What biaxial strain in the (100) plane gives GeSn3O8 (Immm) the density we are after

You wanted to know what biaxial strain in the (100) plane brings the density of GeSn3O8 (Immm) to 6.490 g/cm³, give or take 0.007 g/cm³. I ran SevenNet-l3i5+D3(BJ) calculations in SevenNet 0.13.0 to find out. We can run at 0, +0.5, +1 and +1.5 %, but not at anything in between or beyond those.

At 0 %, the starting point, the result was 6.582 g/cm³. So far the value had come out too high. As stretching a crystal usually lowers its density, the sensible next step was +1 %, and that run gave 6.494 g/cm³. That falls within the tolerance, so no further runs were needed.